# Control of the biaxial strain in the (001) plane to set the volume per atom of CeO2 (fluorite)

We determine the biaxial strain in the (001) plane at which the volume per atom of CeO2 (fluorite) reaches 13.008 Å³ within 0.020 Å³, using PBEsol calculations in VASP. Calculations are available only at the following settings: -1, -0.5, 0, +0.5 and +1 %.

Starting at 0 %, the calculation returns 13.105 Å³. It is known that stretching a crystal usually gives it more volume. As the value so far is too high, the search moves to -1 %, which gives 12.926 Å³. From a straight line through the last two runs, the target lies at about -0.54 %. The run at -0.5 %, the closest available setting, gives 13.015 Å³. This lies within the tolerance, and the search ends.

For reference, the full set of runs is tabulated below in order of execution.

```
strain (%)  volume per atom (Å³)
0                         13.105
-1                        12.926
-0.5                      13.015
```